## Searching among crystals that contain scandium for a given band gap

The question addressed here is which of 11 crystals that contain scandium has a band gap of 1.684 eV, within 0.070 eV. The band gap is calculated with PBE in CP2K 2026.2 for one candidate at a time. The mean nearest-neighbour distance of each candidate, known from earlier calculations, is listed in the following table.

| candidate | structure | mean nearest-neighbour distance (Å) |
|---|---|---|
| ScGeSbS4 | I-4m2 | 2.630 |
| ScAlGa2In2N6 | Cm | 1.997 |
| LaScSn | I4/mmm | 3.193 |
| CaScTlN2 | R3m | 2.288 |
| Sc2ZrAs2SeS | Pmmm | 2.663 |
| ScInN2 | C2 | 2.266 |
| ScTaGe4 | F222 | 2.707 |
| Sc3ZrHf2FeTe2 | Amm2 | 2.817 |
| ScGaBi2O6 | R3 | 2.081 |
| Sc3BN4 | P3m1 | 1.904 |
| LaSc2S4I | P4/mmm | 2.616 |

Previous results for crystals that contain scandium suggest an opposing trend: where the mean nearest-neighbour distance is larger, the band gap is mostly smaller, and the search draws on this. The search begins with LaSc2S4I, whose band gap comes out as 0.614 eV. The result lies below the target, so the next candidate should have a smaller mean nearest-neighbour distance. This is ScInN2, whose mean nearest-neighbour distance is 2.266 Å, and it yields 1.653 eV. This is accordingly the crystal that the search set out to find.